At which strain along [11-20] under uniaxial stress does the mean nearest-neighbour distance of Al2SbAs (R3m) come to 2.5098 Å, within 0.0005 Å? This question is addressed by r2SCAN calculations performed with VASP. No settings other than -2, -1, 0, +1 and +2 % were included in the calculations.

Starting at 0 %, we obtain 2.5189 Å. The present value is too high. Because stretching a crystal usually moves its atoms apart, the appropriate next setting is -1 %, and this yields 2.5145 Å. From a linear estimate through the last two points, the target should lie at roughly -2.1 %. At -2 %, the closest available setting, we obtain 2.5101 Å. Agreement with 2.5098 Å is thus achieved within the tolerance, concluding the search after three runs.